Which of the crystals that contain zirconium has the desired mean nearest-neighbour distance?

Calculations with MACE-MPA-0 in MACE 0.3.16 are used to identify which of 12 crystals that contain zirconium reaches a mean nearest-neighbour distance of 2.665 Å, within 0.030 Å. The candidates are treated one at a time.

As a guide, the following table gives the mean atomic mass of each crystal, already known.

| candidate | structure | mean atomic mass (u) |
|---|---|---|
| ZrVC2 | R3m | 41.5 |
| KLaZrSnO6 | I-4 | 48.4 |
| MgZrAl2O6 | R32 | 26.5 |
| MgZrN2 | P3m1 | 35.9 |
| Zr3Hf3O2 | P321 | 105.1 |
| Ca2ZrSnO6 | Pmm2 | 38.6 |
| Zr6InCoSb | P-62m | 93.7 |
| ZrTiSiGe | Pm | 60.0 |
| Zr2GeO6 | C2 | 39.0 |
| ZrNbZn2 | Amm2 | 78.7 |
| ZrWS4 | P222_1 | 67.2 |
| ZrO | P-62m | 53.6 |

The choice of candidates is guided by a trend seen in earlier results for crystals that contain zirconium, in which a higher mean atomic mass is mostly accompanied by a larger mean nearest-neighbour distance.

The first calculation, for KLaZrSnO6, yields 2.196 Å. Since the value is too low, the next candidate should have a higher mean atomic mass. Zr6InCoSb, with 93.7 u, gives 2.821 Å. The target should lie near a mean atomic mass of 82.4 u, by a straight line through the last two results. ZrNbZn2 has 78.7 u, the nearest value left. The calculation gives 2.680 Å. This crystal fulfils the requirement, and no further candidates need to be examined.